Among 15 crystals that contain magnesium, a formation energy of -0.7340 eV/atom, within 0.1000 eV/atom, is sought. Each candidate is calculated in turn with LDA in SIESTA.

Earlier calculations give the mean nearest-neighbour distance for each candidate, as follows.

```
candidate      structure  mean nearest-neighbour distance (Å)
Mg2Cd4Te3Se3        P3m1                                 2.64
MgZn2SeS2          I-4m2                                 2.35
MgZnO2                Cm                                 1.95
MgSiSbAs      I2_12_12_1                                 2.49
MgZnAsI             P3m1                                 2.49
Mg2GeSe2O2            Cm                                 2.01
MgHf2ZnO6             R3                                 2.01
MgCdTeSe            Pmm2                                 2.65
MgHgSe2              R3m                                 2.56
MgHgTeSe             R3m                                 2.66
Mg2GaIn2Hg            Pm                                 2.88
Mg3ZnO4             C2/m                                 2.09
MgZn3Cd3Se7          R3m                                 2.49
MgZnS2              P3m1                                 2.35
Ba2MgWO6           Fm-3m                                 2.12
```

Within crystals that contain magnesium, earlier results show mean nearest-neighbour distance and formation energy mostly rising together, a larger mean nearest-neighbour distance with a higher formation energy. This guides the search.

MgHgTeSe is calculated first and gives -0.6241 eV/atom. This is too high, so the next candidate has a smaller mean nearest-neighbour distance: Mg2Cd4Te3Se3, with 2.64 Å. It gives -0.5579 eV/atom. The result for Mg2Cd4Te3Se3 moved away from the target, against the rule of thumb, so mean nearest-neighbour distance is not all that counts. We need a lower result, which points to a smaller mean nearest-neighbour distance. MgHgSe2, with 2.56 Å, gives -0.7467 eV/atom. This meets the target within the tolerance, so the search ends here with this crystal.